The band gap of crystals of space group P-4m2: selection of a crystal with the wanted value

Among 10 crystals of space group P-4m2, one with a band gap of 1.34 eV within 0.10 eV is searched for. Each candidate is calculated in turn with LDA (VWN) using FLEUR. All structures had been relaxed with PBEsol before the values were calculated. Known values of the mean atomic mass for all candidates are as follows.

| candidate | mean atomic mass (u) |
|---|---|
| GaInAs2 | 84 |
| ZnBeS2 | 35 |
| Zr3HfO8 | 48 |
| LaNbO4 | 49 |
| MgCdO2 | 42 |
| Al2SbP | 52 |
| HfSn3O8 | 55 |
| FeCo2Ni4Pd | 64 |
| Ge2SnPb | 118 |
| MnCo2Ni4Pd | 64 |

For crystals of space group P-4m2, earlier calculations indicate that the band gap is mostly smaller where the mean atomic mass is higher. Candidates are selected with this in mind.

Al2SbP is calculated first, giving 0.54 eV.

The result is too low. ZnBeS2, whose mean atomic mass is lower at 35 u, follows and gives 2.89 eV.

A linear estimate from the last two results places the target near a mean atomic mass of 46 u. The closest remaining candidate, Zr3HfO8 at 48 u, yields 4.04 eV.

Zr3HfO8 does not follow the rule of thumb, as its result moved away from the target. The mean atomic mass thus does not account for everything, and the search is continued. Since the value is too high, LaNbO4 is calculated next for its higher mean atomic mass of 49 u. The result is 1.32 eV.

The crystal sought is thus identified after four runs.